Among 9 crystals that contain indium, the aim is to find a crystal with a band gap of 0.985 eV, within 0.080 eV. Each candidate is calculated in turn, using HSE06@PBE in GPAW. Structural relaxation was carried out earlier with PBEsol, and the relaxed structures served as input for these calculations.

The mean atomic mass of every candidate is already known and is listed in the table below.

\begin{tabular}{lr}
\hline
candidate & mean atomic mass (u) \\
\hline
Ga4InAs2P3 (Cm) & 64 \\
MgZn2In2O6 (R3m) & 44 \\
TaIn2SbO8 (Cm) & 55 \\
MgIn2O4 (Imma) & 45 \\
GaInAsP (Pmm2) & 73 \\
In2CdS4 (spinel) & 67 \\
Na5InS4 (P2\_1/m) & 36 \\
AlGa2InP2N2 (Pm) & 46 \\
Al5InN6 (R3) & 28 \\
\hline
\end{tabular}

Earlier results for crystals that contain indium indicate that a higher mean atomic mass mostly goes with a smaller band gap, and the workflow uses this to choose among the candidates.

The first candidate is Na5InS4, whose band gap comes out as 2.999 eV.

Since the result lies above the target, a crystal with a higher mean atomic mass is taken next: Ga4InAs2P3, at 64 u, which gives 1.629 eV.

This is too high, so the next candidate should have a higher mean atomic mass. The choice is GaInAsP, whose mean atomic mass is 73 u, and it gives 1.038 eV.

Since the result lies within the tolerance around the target of 0.985 eV, this crystal is the one sought, and the search is complete.